# Searching over strain along [001] under uniaxial stress for a target volume per atom in LiInO2 (I4_1/amd)

Using PET-OMAD-S in UPET, I searched for the strain along [001] under uniaxial stress that brings the volume per atom of LiInO2 (I4_1/amd) to 10.86 Å³, within 0.01 Å³. Runs can be done at -2, -1, 0, +1 and +2 % and at no other setting.

My first run was at 0 %. It gave 10.95 Å³. The value so far is too high. Since stretching a crystal usually gives it more volume, I moved to −1 %, which gave 10.88 Å³. The last step went the right way but not far enough, so I went on to −2 %. It gave 10.82 Å³. No setting met the tolerance. The target of 10.86 Å³ lies between the results for −2 % and −1 %, which are neighbouring settings, but neither result is close enough. The closer of the two is −1 %, at 10.88 Å³. A straight line between the two results reaches the target at about −1.3 %.